This section searches for the pressure that gives Ti3SbO2 (P-3m1) a lattice parameter a of 3.041 Å, with a tolerance of 0.003 Å. All runs use HSE06, as implemented in the unnamed plane-wave code. Calculations are available only at 0, 3, 6, 9 and 12 GPa.

The first run, at 9 GPa, gives 3.010 Å.

It is known that pressure usually shortens the lattice parameters. With the value so far too low, the search moves to 3 GPa, which yields 3.040 Å. With this result inside the tolerance, the search is complete after two runs.